**Finding the share of V replaced by W that gives V (bcc) a chosen mean nearest-neighbour distance**

The task is to find the share of V replaced by W at which the mean nearest-neighbour distance of V (bcc) reaches 2.5634 Å, within 0.0090 Å. Calculations with PET-OMAD-S in UPET answer it. Only 0, 25, 50, 75 and 100 % can be used. Other settings are not available for runs.

A first calculation at 25 % gives 2.6054 Å. The value is above the target. One run does not show which way to go. So a second run is made at 50 %, giving 2.6430 Å. The target lies the other way. The next setting is 0 %. It yields 2.5617 Å. This is within the tolerance. The search ends.